We calculate the effective electron mass of 9 crystals of three elements one by one with optB88-vdW in SIESTA 5.4.2 until one reaches 0.46 mₑ within 0.02 mₑ. The calculations start from crystal structures relaxed with r2SCAN+D3(BJ).

For each candidate, the band gap is already known from earlier calculations:

| candidate | structure | band gap (eV) |
|---|---|---|
| HfSeS | C2/m | 0.77 |
| GaInSe2 | P3m1 | 0.52 |
| PtSn2S6 | C2/m | 1.23 |
| MgSn5O6 | P4mm | 0.58 |
| HfSeS | P2_1/m | 0.75 |
| GaInS2 | P6_3mc | 1.03 |
| B2PN | Amm2 | 1.13 |
| In3Se2S | Cm | 0.51 |
| ZnSn5O6 | P4mm | 0.61 |

The choice follows a trend from earlier results for crystals of three elements: where the band gap is larger, the effective electron mass is mostly larger as well.

We calculate GaInSe2 first and obtain 0.10 mₑ.

The result is too low. A larger band gap points to GaInS2, with 1.03 eV, and the calculation gives 0.16 mₑ.

We continue with PtSn2S6, whose band gap is larger at 1.23 eV, because the last result is too low. This yields 0.45 mₑ.

This crystal meets the target of 0.46 mₑ, and the search stops.